## Search among crystals that contain selenium for a specified Debye temperature

Question: which of 16 crystals that contain selenium has a Debye temperature of 298 K, within 6 K? The Debye temperature is calculated for one candidate at a time with PET-OMAD-S in UPET 0.3.1.

For guidance, the table gives the already known mean atomic mass of every candidate.

| candidate | mean atomic mass (u) |
|---|---|
| Cd4SeS3 (Amm2) | 78.10 |
| Na8SeO3 (Pm-3m) | 25.91 |
| Pb3TeSe2 (P-3m1) | 151.19 |
| Y4MgZnSe8 (F-43m) | 76.93 |
| GaIn3Te3Se (Immm) | 109.49 |
| AlIn3Hg2Se8 (C2) | 100.31 |
| Mg2AlAgSe4 (I-42m) | 62.42 |
| GeSnSeS3 (C2/m) | 61.08 |
| Sn4PbSe5 (I4/mmm) | 107.69 |
| SrWSe4 (I4_1/a) | 97.89 |
| Hg2TeSe (R3m) | 151.94 |
| MgPb2TeSe2 (Immm) | 120.71 |
| Zn3BeCd3Se7 (R3m) | 78.23 |
| Pb4SeS3 (Pm-3m) | 125.49 |
| ZnCd2HgSe4 (P-4m2) | 100.83 |
| PdBiSe (P2_13) | 131.46 |

Within crystals that contain selenium, the mean atomic mass and the Debye temperature have tended to move in opposite directions: those with a higher mean atomic mass mostly have a lower Debye temperature. This informs the choice.

Na8SeO3 was calculated first and gives 375 K.

With the result too high, the search moves to Cd4SeS3, whose mean atomic mass is 78.10 u, a higher value. It yields 200 K.

Drawing a straight line through the last two points places the target near a mean atomic mass of 48.87 u. GeSnSeS3 (61.08 u) is nearest among those left and gives 295 K.

Target of 298 K met. This crystal is the one the search was after.